# Which pressure gives LaVO4 (I4_1/amd) the volume per atom we want?

For LaVO4 (I4_1/amd), which pressure gives a volume per atom of 14.82 Å³, within 0.03 Å³? I find out by running r2SCAN calculations in the unnamed plane-wave code. I can only run the calculations at 0, 1.5, 3 and 4.5 GPa, so the answer must be picked from these settings.

The first calculation is at 1.5 GPa. It gives 15.01 Å³. The current result is too high. I use the fact that pressure lowers the volume per atom to choose the side, and run 4.5 GPa. The result is 14.66 Å³. Drawing a straight line through the last two results, I expect the target near 3.1 GPa. I run the closest available setting, 3 GPa, and get 14.83 Å³. That is within the tolerance, which ends the search.